We want to find the biaxial strain in the (001) plane that brings the mean nearest-neighbour distance of SiGe (zinc blende) to 2.398 Å, give or take 0.001 Å, using PET-MAD-S 1.6 in UPET. Runs can be done at -0.75, 0, +0.75 and +1.5 %, but not at any setting in between or beyond.

A first calculation at 0 % yields 2.405 Å. The value we have is too high, and we know that stretching a crystal usually moves its atoms apart. That points us to -0.75 %. This run gives 2.398 Å. That falls close enough to 2.398 Å, and the search is done.